The task is to find, among 11 crystals that contain scandium, one whose band gap is 4.57 eV within 0.10 eV. Candidates are calculated one by one with PBEsol, using GPAW 26.7.0.

Earlier calculations give the formation energy of each candidate, as listed in the following table.

| candidate | structure | formation energy (eV/atom) |
|---|---|---|
| LuScBiP | P2/m | -1.13 |
| ScInSi2O7 | C2 | -2.74 |
| Sc2AsN | P3m1 | -1.08 |
| Sc2TaNbO8 | Pnc2 | -3.13 |
| ScBSF4 | F-43m | -2.30 |
| ScTe | NiAs type | -1.23 |
| ScAlO3 | Pnma | -3.35 |
| Sc3Al3In2N8 | C2/m | -1.11 |
| MgSc2SnO6 | P-6m2 | -2.71 |
| La2YScO6 | P4/mmm | -3.22 |
| LuScIn2N4 | P2/m | -0.89 |

In the search that follows, one guide is the trend seen earlier for crystals that contain scandium: where the formation energy is higher, the band gap is mostly smaller.

A first calculation, for La2YScO6, yields a band gap of 1.84 eV. With the last value too low, ScAlO3 is taken next, as its formation energy (-3.35 eV/atom) is lower. The calculation yields 4.62 eV. The crystal sought is therefore this one, found within the tolerance of the target after two runs.